# Selecting from crystals of four elements by volume per atom

Among 13 crystals of four elements, we look for a volume per atom of 12.73 Å³, to within 0.50 Å³, running SevenNet-l3i5 in SevenNet for one candidate after another.

For guidance, the known mean atomic mass of each candidate appears in the following table.

```
candidate   structure  mean atomic mass (u)
AlGaAg2O4       P-3m1                 47.06
TiAl2PbO6       I-42m                 40.50
Hf4TiCN4          R3m                 82.99
Al3GaAs2P2       Pmm2                 45.31
NaMn2InTe4      I-42m                 94.76
Sr2TiTaO6      P4/mmm                 50.01
Ba2TaInO6       Fm-3m                 66.64
TaPb2BiO6        Amm2                 90.03
Bi4PIO4          C2/m                105.78
CaSn2PbO6      P4/mmm                 58.07
TiVW2O10         Pmm2                 44.75
AlInAsP          P3m1                 61.92
Mg2TiSnO6        P4mm                 31.12
```

Guiding the choice is a trend from earlier results for crystals of four elements: those with a higher mean atomic mass mostly have a larger volume per atom.

1. A first calculation, for Ba2TaInO6, returns 14.81 Å³.
2. Since the result exceeds the target, CaSn2PbO6 follows, with a lower mean atomic mass of 58.07 u, and yields 13.75 Å³.
3. Drawing a straight line through the last two points suggests a mean atomic mass of roughly 49.82 u, so Sr2TiTaO6 (50.01 u) is next. It gives 12.97 Å³.

With a result matching 12.73 Å³, this crystal is the one looked for. It took three runs.